The task is to find the biaxial strain in its plane at which MoTe2 (single layer) has a mean nearest-neighbour distance of 2.781 Å. A deviation of 0.003 Å is allowed. Each run uses Stillinger-Weber in LAMMPS. Settings in between cannot be run. The allowed settings are 0, +1.2, +2.4 and +3.6 %.

The first run is at 0 %. It gives 2.731 Å. The result so far is too low. We know that stretching a crystal usually moves its atoms apart. So the next run uses +1.2 %. It gives 2.748 Å.

The last two runs give a linear estimate of about +3.5 %. The nearest available setting is +3.6 %. There we get 2.781 Å. This value is close enough to the target. No further runs are needed.